# Share of S replaced by Te required for a target lattice parameter a in W2MoSe3S3 (single layer)

This record addresses the following question: at which share of S replaced by Te does the lattice parameter a of W2MoSe3S3 (single layer) reach 3.4197 Å, within 0.0100 Å? The answer is determined by calculations with Stillinger-Weber in LAMMPS. Results exist for the settings 0, 33.3, 66.7 and 100 % only. Intermediate settings were not computed.

The search begins at 0 %, where the result is 3.2172 Å. A value that is too low at the outermost setting leaves only one direction open. This was the outcome of the first run, and the search continued with 66.7 %, which gave 3.3544 Å. From the last two points, a linear estimate puts the target at roughly 98 %. The nearest setting is 100 %, where the result is 3.4138 Å. With this result the target of 3.4197 Å is met within the tolerance, and the search ends.